# Selecting from crystals that contain calcium by volume per atom

Goal: among 14 crystals that contain calcium, find one with a volume per atom of 21.838 Å³ within 0.400 Å³. Each candidate is calculated in turn with PBEsol using the unnamed plane-wave code.

Already known for every candidate is its mean atomic mass, given here.

```
candidate,structure,mean atomic mass (u)
CaSO4,Cmcm,22.7
Ca4GeN4,P2_1/c,32.1
SrCaRuO4,I4mm,41.8
Ca2MgS3,Cc,33.4
CaTeO4,Cmcm,38.6
CaGa2,R-3m,59.8
CaMoO4,I4_1/a,33.3
CaZrC4,C2/m,29.9
Ca4As2O,I4/mmm,46.6
Ca3SiN,Pm-3m,32.5
Sr2CaF6,Immm,36.6
Ca2PbF6,P-3m1,44.6
Ba2CaSn3O9,Cmmm,54.3
Ca2GeO4,I4/mmm,31.0
```

Earlier results for crystals that contain calcium show that those with a higher mean atomic mass mostly have a larger volume per atom. This guides the choice.

1. Starting with Ca4GeN4 gives 15.120 Å³.
2. Too low. Turning to a higher mean atomic mass, the next candidate is Ca4As2O (46.6 u), which gives 22.075 Å³.

With a result matching 21.838 Å³, this crystal is the one looked for. It took two runs.